The task is to find the pressure at which FeSi (P2_13) has a lattice parameter a of 4.383 Å, within 0.003 Å. I use r2SCAN calculations in VASP for it. Keep in mind that the setup allows 0, 4, 8 and 12 GPa and nothing else.

I start at 0 GPa and get 4.405 Å. The value so far is too high. Since pressure usually shortens the lattice parameters, I move to 8 GPa, which gives 4.360 Å. A straight line through the last two results points to about 3.9 GPa. I run 4 GPa, the closest setting available, and it gives 4.382 Å. That result is close enough to 4.383 Å, and the search ends after three runs.